This record follows a search through 8 sheets that contain selenium for an energy above the bulk of 0.31 J/m², within 0.01 J/m². Each candidate is calculated in turn with PBE+D3(BJ), using the unnamed plane-wave code.

The table below lists the layer spacing of each candidate, taken from earlier calculations.

```
candidate         form  layer spacing (Å)
HfTeSe        2 layers              6.397
Ga3InSe4      2 layers              8.057
Ga3In3Te4Se2  2 layers              7.420
TiSnSe2S2     2 layers              5.931
MoSe2         3 layers              6.378
In4TeSeS2     3 layers              8.404
BiSbSe3       3 layers              9.461
Pt3Se4S2      2 layers              4.961
```

In earlier results for sheets that contain selenium, the energy above the bulk was mostly lower when the layer spacing was larger. The next candidate is chosen with this in mind.

1. First we calculate TiSnSe2S2, which gives 0.38 J/m².
2. Since the result exceeds the target, the next choice is HfTeSe, whose layer spacing of 6.397 Å is larger. It yields 0.47 J/m².
3. The result for HfTeSe moved away from the target, against the rule of thumb, so the layer spacing is not all that counts. The search continues. Since the result exceeds the target, the next choice is Ga3InSe4, whose layer spacing of 8.057 Å is larger. It yields 0.31 J/m².

This is the crystal we were looking for, and the search ends here.